The lattice parameter b of Si3GeO8 (C2) should come to 6.81 Å, within 0.04 Å. The question is which pressure achieves this. Runs with SevenNet-l3i5 in SevenNet are used to find out. The search is limited to 0, 4, 8, 12 and 16 GPa. Runs cannot be made at any other setting.

The opening run uses 0 GPa. It yields 7.21 Å. So far the result is too high. Since pressure usually shortens the lattice parameters, the search moves to 8 GPa. That run gives 6.64 Å. A linear estimate from the last two runs points to about 5.6 GPa. The closest setting that can be used is 4 GPa. The result there is 6.83 Å. The target is met at 4 GPa, with 6.83 Å. In all, three runs were made.